### Searching among crystals that contain titanium for a given bulk modulus

The target is a bulk modulus of 247.6 GPa, within 6.0 GPa, among 10 crystals that contain titanium. Each candidate is calculated separately with PET-OMat-S in UPET 0.3.1. The table lists the formation energy of each candidate from earlier calculations.

```
candidate	formation energy (eV/atom)
TiAl3 (I4/mmm)	-0.39
Ti2Nb3N5 (I4/mmm)	-1.27
Ti2NiPtSi2 (Pmn2_1)	-0.91
Ti3TaMn4 (Fmmm)	-0.30
TiCoPd3Si10 (R3m)	-0.28
Ti2SiTe6 (C2/m)	-0.46
Ti4Al2BiSb (Pmm2)	-0.18
Ti2CuRu (P4/mmm)	-0.40
Ti4ZnPbC2 (P-6m2)	-0.59
Ti3Al2Ni3 (Pm)	-0.41
```

For crystals that contain titanium, earlier results link a higher formation energy to lower values of bulk modulus in most cases, which guides the choice of candidate.

First comes TiAl3, which gives 100.3 GPa. Too low. Moving to a lower formation energy, the next candidate is Ti2Nb3N5 (-1.27 eV/atom), which yields 281.0 GPa. This is above the target. A candidate with a higher formation energy should help, and Ti2NiPtSi2 has one, at -0.91 eV/atom. Its result is 176.5 GPa. Of all three runs, the one closest to the goal was that of Ti2Nb3N5, at 281.0 GPa. By the results so far and the guiding rule, the crystal sought should have a formation energy between -1.27 eV/atom and -0.91 eV/atom, yet no candidate still untried lies there, and the search ends.